The question is at which strain along [010] under uniaxial stress the transverse strain of La2Al4Cu3Ag3 (Amm2) reaches 0.215 %, within 0.050 %. Calculations with r2SCAN in VASP 6.6.1 answer it. Runs are possible only at the following settings: -1.6, -0.8, +0.8 and +1.6 %.

The first run is made at -1.6 %. It gives 0.485 %. The last result was too high. It follows from physics that a crystal that is stretched in one direction usually shrinks across it. The search accordingly proceeds to +0.8 %. The run gives -0.226 %. A straight line through the last two runs reaches the target at about -0.69 %. The nearest available setting is -0.8 %. It gives 0.243 %. This lies within the tolerance. The search ends after three runs.

The following table gives every run described so far. The rows follow the order in which the runs were made.

```
strain (%)  transverse strain (%)
-1.6                        0.485
0.8                        -0.226
-0.8                        0.243
```